At which pressure does the mean nearest-neighbour distance of LaAlO3 (R-3c) come to 2.0029 Å, within a tolerance of 0.0006 Å? Calculations with PBEsol, carried out in VASP 6.6.1, are used to answer this. Runs were possible at 0, 1.5, 3 and 4.5 GPa only, and the discussion below is confined to these settings.

As a starting point, the calculation at 0 GPa gives 2.0158 Å.

At 1.5 GPa, the calculation gives 2.0115 Å. This setting was selected because the preceding value was too high and because pressure usually brings the atoms closer together.

The straight line defined by the last two results crosses the target at roughly 4.5 GPa. The run at 4.5 GPa, the nearest setting, gives 2.0033 Å.

As this value is within the tolerance of the target, the search is concluded, having required three runs in total.